### Which of the crystals that contain lutetium has the wanted longitudinal speed of sound

The aim is to identify, among 11 crystals that contain lutetium, a crystal with a longitudinal speed of sound of 3.4 km/s within 0.1 km/s, calculating the longitudinal speed of sound of one candidate after another with PET-MAD-S 1.6 in UPET. Earlier calculations have already provided the volume per atom of every candidate, summarised in the table that follows.

\begin{tabular}{lrr}
\hline
candidate & structure & volume per atom (Å³) \\
\hline
LuCuHgAs2 & P3m1 & 21.9 \\
LuCdCuAs2 & P3m1 & 21.5 \\
LuZnAgP2 & P3m1 & 18.6 \\
Sr2LuVO6 & P4/mmm & 13.1 \\
LuYP4C4 & P4/m & 15.8 \\
LuYF6 & P2/m & 14.2 \\
LuSc2F9 & Cmmm & 17.3 \\
LuMg & WC type & 26.1 \\
LuPdGe & P6\_3mc & 18.6 \\
LuGaIn2 & P4/mmm & 21.7 \\
LuYCuOs & F-43m & 19.3 \\
\hline
\end{tabular}

Earlier results for crystals that contain lutetium point to a tendency for the longitudinal speed of sound to be lower when the volume per atom is larger, and the search makes use of this.

1. The calculation for Sr2LuVO6, the first candidate, yields a longitudinal speed of sound of 6.3 km/s.
2. To bring the result down, a crystal with a larger volume per atom is needed, and LuCuHgAs2, with a volume per atom of 21.9 Å³, gives 3.4 km/s.

The value is close enough to the target of 3.4 km/s, so the search ends with this crystal.